The task was to set the biaxial strain in the (110) plane so that Hf2SiGeO8 (I-4) had a mean nearest-neighbour distance of 1.780 Å, within 0.001 Å. Calculations with PBEsol in VASP answered it. We could run the calculations at -2.4, -1.2, 0, +1.2 and +2.4 % and at no other settings.

At -2.4 %, the first run gave 1.776 Å.

So far the result was too low. It is known that stretching a crystal usually moves its atoms apart. That pointed to -1.2 % as the next setting. The run gave 1.780 Å.

This was within the tolerance. The search stopped.